Which of the crystals of space group Cmcm has the minimum direct gap we want?

Among 11 crystals of space group Cmcm, the aim is one with a minimum direct gap of 2.829 eV, give or take 0.100 eV. The minimum direct gap is calculated with PBEsol in Quantum ESPRESSO for one candidate after another.

The table below lists the mean atomic mass of each candidate, known beforehand.

```
candidate  mean atomic mass (u)
CsAg2Cl3                     76
Li4GeO4                      18
Sc2SnO5                      36
MgSO4                        20
Na2CrO4                      23
NaICl2O2                     42
CrAg2O4                      47
KAuO2                        67
NaNbO3                       33
CsCu2Cl3                     61
CsAu2Cl3                    106
```

Among crystals of space group Cmcm, a higher mean atomic mass has mostly gone together with a smaller minimum direct gap in earlier results, and that pattern guides the search.

1. First up is CsCu2Cl3, with a result of 1.954 eV.
2. Since the value is below the target, NaICl2O2 follows, its mean atomic mass of 42 u being lower. It returns 2.905 eV.

This is the crystal the search was looking for, found after two runs.